The aim is to find, among 11 antimony-doped crystals that contain germanium, one with a maximum gap near the Fermi level of 0.50 eV to within 0.05 eV. Each candidate was calculated in turn with PBE in GPAW 26.7.0.

From earlier calculations, the candidates have the following changes in volume per atom:

```
candidate	crystal structure	defect	change in volume (%)
Ge2SnTe3	Cm	Sb-doped, cell of 24 atoms	-1.0
SiGeSnN4	Cm	Sb-doped, cell of 28 atoms	0.9
Ge3TeSeS	Cm	Sb-doped, cell of 24 atoms	0.3
SiGeO4	P-42_1m	Sb-doped, cell of 24 atoms	8.5
Si3Ge3N8	P-6	Sb-doped, cell of 28 atoms	4.4
Si5Ge	P3m1	Sb-doped, cell of 36 atoms	1.3
Si4Ge	R3m	Sb-doped, cell of 30 atoms	1.7
Si7Ge8Sn	Cm	Sb-doped, cell of 32 atoms	2.4
KAgGeF6	F-43m	Sb-doped, cell of 36 atoms	3.9
Si2GeC	I-42d	Sb-doped, cell of 32 atoms	1.1
GeSiC2	P-4m2	Sb-doped, cell of 32 atoms	1.7
```

Earlier results for antimony-doped crystals that contain germanium suggest that the maximum gap near the Fermi level is mostly larger where the change in volume per atom is larger, and the search uses this as a guide.

1. Starting with Sb-doped Si5Ge, we obtain 0.39 eV.
2. Too low. A larger change in volume per atom should help, so Sb-doped Si4Ge (1.7 %) comes next, giving 0.53 eV.

This crystal matches the target of 0.50 eV, and the search stops.